To find the strain along [010] under uniaxial stress giving Co2NiRh (Pmm2) a mean nearest-neighbour distance of 2.5212 Å (tolerance 0.0005 Å), a series of PET-OMat-S calculations was carried out in UPET. Results can only be obtained for -2.4, -1.2, 0, +1.2 and +2.4 %.

The initial calculation, at -2.4 %, returns 2.4895 Å. At this stage the result is too low. It is known that stretching a crystal usually moves its atoms apart, so the search moved to 0 %, which gave 2.5138 Å. The last two runs, joined by a straight line, reach the target at approximately +0.7 %. The next run is therefore at +1.2 %, which gives 2.5202 Å. This moved towards the target but fell short. A run further on, at +2.4 %, gives 2.5227 Å. No setting meets the tolerance. The target of 2.5212 Å lies between the results for the neighbouring settings +1.2 % and +2.4 %, but neither is close enough. The nearer is +1.2 %, with 2.5202 Å, and a straight line between the two results reaches the target at about +1.7 %.